For Al3InP4 (I-42m), we look for the share of P replaced by As that gives a maximum zone-centre vibration frequency of 423.00 cm⁻¹, to within 3.00 cm⁻¹. Each run is a PET-OMAD-S calculation in UPET. We can carry out runs at 0, 25, 50, 75 and 100 % and at no other settings.

We begin at 100 % and obtain 357.49 cm⁻¹. An extreme setting was used first, and it produced a value below what we want. The search can only go one way from there. The next run, with 50 %, gives 424.65 cm⁻¹. That is close enough to the target of 423.00 cm⁻¹, so we stop.